Question: at which pressure does the lattice parameter c of C4S3Cl4 (P-1) reach 8.38 Å, within 0.01 Å? Calculations with rVV10 in the unnamed code are used to answer it. Runs are available only at 0, 1.5, 3 and 4.5 GPa.

First, at 4.5 GPa: 8.34 Å. So far the value is too low, and pressure usually shortens the lattice parameters. On that basis 3 GPa is next. Outcome: 8.38 Å. Since this is within tolerance, the search ends after two runs.